# Biaxial strain in the (111) plane needed for a chosen mean nearest-neighbour distance in Ge3N4 (Fd-3m)

This entry tracks a search for the biaxial strain in the (111) plane that brings the mean nearest-neighbour distance of Ge3N4 (Fd-3m) to 1.9534 Å, within 0.0020 Å, using PET-OMat-S calculations in UPET 0.3.1. Bear in mind that we can only look at -1, 0, +1 and +2 %, since those are the settings for which runs can be done here.

The search begins at 0 %, which gives 1.9435 Å. The value so far is too low. Since stretching a crystal usually moves its atoms apart, the next setting to try is +2 %, which gives 1.9642 Å. From the last two runs, a linear estimate places the target at about +1.0 %. At +1 %, the closest available setting, the result is 1.9537 Å. That meets the target within the tolerance, which ends the search after three runs.